Which of 12 crystals of three elements has a lattice thermal conductivity at 300 K of 83 W/(m K), within 2 W/(m K)? The lattice thermal conductivity at 300 K is calculated with PET-OMat-S in UPET 0.3.1, one candidate at a time.

The table lists the known mean atomic mass of every candidate.

<table>
<tr><th>candidate</th><th>structure</th><th>mean atomic mass (u)</th></tr>
<tr><td>AlBN2</td><td>P-4m2</td><td>16</td></tr>
<tr><td>Al2Ga3P5</td><td>R3m</td><td>42</td></tr>
<tr><td>HfSn3O8</td><td>C2/m</td><td>55</td></tr>
<tr><td>Ga2InP3</td><td>I-4m2</td><td>58</td></tr>
<tr><td>ScInN2</td><td>R3m</td><td>47</td></tr>
<tr><td>In2BP3</td><td>I-4m2</td><td>56</td></tr>
<tr><td>AlIn3P4</td><td>P-43m</td><td>62</td></tr>
<tr><td>In2SbAs</td><td>P3m1</td><td>107</td></tr>
<tr><td>In2AsP</td><td>P3m1</td><td>84</td></tr>
<tr><td>Ga8AsN7</td><td>P3m1</td><td>46</td></tr>
<tr><td>AlAgO2</td><td>P6_3/mmc</td><td>42</td></tr>
<tr><td>CdGeP2</td><td>I-42d</td><td>62</td></tr>
</table>

In earlier results for crystals of three elements, mean atomic mass and lattice thermal conductivity at 300 K mostly move in opposite directions, a higher mean atomic mass coming with lower values of lattice thermal conductivity at 300 K. The next candidate is chosen accordingly. First comes In2AsP, which gives 30 W/(m K). Too low. Moving to a lower mean atomic mass, the next candidate is Al2Ga3P5 (42 u), which yields 42 W/(m K). The value is too low, so AlBN2 is tried next for its lower mean atomic mass of 16 u. It gives 83 W/(m K). The search therefore ends here with the crystal sought.